Calculations with PBEsol in VASP were used to locate the pressure at which the density of BaZr2PbO6 (P4/mmm) came to 7.50 g/cm³, within 0.02 g/cm³. Only the settings 0, 3, 6 and 9 GPa were available for the calculations.

We started at 0 GPa and obtained 7.15 g/cm³.
Because pressure raises the density and the last result was too low, the search proceeded to 6 GPa. This run gave 7.39 g/cm³.
A linear estimate from the last two runs placed the target near 8.8 GPa. The run at 9 GPa, the closest available setting, yielded 7.50 g/cm³.
This met the target of 7.50 g/cm³ within the tolerance, completing the search after three runs.